Using Quantum ESPRESSO and PBEsol+D3(BJ), the effective electron mass is calculated for candidates from a set of 8 crystals that contain sulfur, one at a time, until a value within 0.010 mₑ of 0.128 mₑ is found. Atomic positions and cell parameters were taken from a preceding PBEsol relaxation.

Values of band gap for all candidates are available from earlier calculations and are given in the table.

| candidate | structure | band gap (eV) |
|---|---|---|
| MgCd3Se2S2 | Cmm2 | 1.15 |
| Mg6TeSeS4 | P3m1 | 1.11 |
| Mg8SeS7 | P3m1 | 2.65 |
| ZnCd3Se2S2 | Cmm2 | 0.79 |
| BeCd3Se2S2 | Cmm2 | 1.23 |
| Mg4Te2SeS | Cm | 1.79 |
| KLaS2 | R-3m | 2.54 |
| Mg6ZnS7 | R-3m | 1.84 |

For crystals that contain sulfur, earlier results indicate that band gap and effective electron mass mostly rise together: a larger band gap goes with a larger effective electron mass. This relation is used to select candidates. Candidate 1: Mg4Te2SeS. Calculated effective electron mass: 0.212 mₑ. The value is too high. BeCd3Se2S2, with its smaller band gap of 1.23 eV, is calculated next and yields 0.137 mₑ. The result agrees with the target of 0.128 mₑ within the tolerance. This crystal is therefore the one sought, found after two runs.